Selecting from crystals of two elements a crystal of given elastic constant C12

Calculations with VASP, using revPBE, are performed candidate by candidate in order to find which of 9 crystals of two elements has an elastic constant C12 of 106.5 GPa, within 2.0 GPa.

Previous calculations provide the mean nearest-neighbour distance for all of the candidates. These values are given below.

| candidate | structure | mean nearest-neighbour distance (Å) |
|---|---|---|
| ScN | rock salt | 2.27 |
| HfZn2 | cubic Laves | 2.77 |
| TaZn2 | cubic Laves | 2.67 |
| ZrC | rock salt | 2.36 |
| TiC | rock salt | 2.18 |
| VC | rock salt | 2.09 |
| CoSi2 | fluorite | 2.33 |
| ZrN | rock salt | 2.31 |
| TiN | rock salt | 2.14 |

Among crystals of two elements, a larger mean nearest-neighbour distance has generally gone together with a lower elastic constant C12 in earlier results. The search makes use of this.

First in line is HfZn2, with a calculated elastic constant C12 of 68.5 GPa. The value lies below the target, and ZrC, whose mean nearest-neighbour distance of 2.36 Å is smaller, is tried next. The result is 101.9 GPa. Of the candidates not yet calculated, ZrN, with a mean nearest-neighbour distance of 2.31 Å, lies nearest to the linear estimate of 2.30 Å. It gives 106.9 GPa. ZrN meets the target with 106.9 GPa, after three runs.